To find the pressure that gives Si5SnC6 (P3m1) a mean nearest-neighbour distance of 1.9024 Å (within 0.0009 Å), I ran UPET with PET-OMat-S at several settings. Keep in mind that the settings are limited to 0, 1.5, 3, 4.5 and 6 GPa.

First I tried 0 GPa. The result was 1.9063 Å.

So far the value is too high. Since pressure usually brings the atoms closer together, the next setting should be 3 GPa. It gives 1.8974 Å.

Drawing a straight line through the last two points gives about 1.3 GPa. The closest I could run was 1.5 GPa, which gave 1.9018 Å.

This lies within the tolerance of the target. The search took three runs.